**Searching crystals that contain selenium for a given volume per atom**

The aim is a crystal with a volume per atom of 28.38 Å³, within 0.30 Å³, chosen from 11 crystals that contain selenium. Candidates are calculated one by one with PET-OMAD-S in UPET 0.3.1. For every candidate the mean atomic mass is known in advance, as the following table shows.

\begin{tabular}{lr}
\hline
candidate & mean atomic mass (u) \\
\hline
Zn3Be3Se2S4 (Cm) & 42.4 \\
Nb2Mo2Se5S (Pm) & 80.5 \\
Ge2Sn2TeSe3 (P4/mmm) & 93.4 \\
MgHgTeSe (P4/mmm) & 107.9 \\
MgZn3Se4 (P-43m) & 67.0 \\
In5AgSe8 (F-43m) & 93.8 \\
Ga4Tl4TeSe2S5 (Pm) & 96.4 \\
Sn2TeSe (R-3m) & 111.0 \\
SiSe2 (Pa-3) & 62.0 \\
AlCuSe2 (P6\_3/mmc) & 62.1 \\
LiMo6Se8 (R-3) & 81.0 \\
\hline
\end{tabular}

Earlier results tell me that, for crystals that contain selenium, the volume per atom mostly follows the mean atomic mass. This guides which candidate I try next.

To begin, I calculate MgZn3Se4 and obtain a volume per atom of 23.29 Å³. Too low, then. I move to Ga4Tl4TeSe2S5, whose mean atomic mass is higher at 96.4 u, and get 24.56 Å³. The value falls short, so I look for a higher mean atomic mass and pick Sn2TeSe, at 111.0 u. Its result is 28.58 Å³. The result lies within the tolerance of the target, which makes this the crystal I wanted.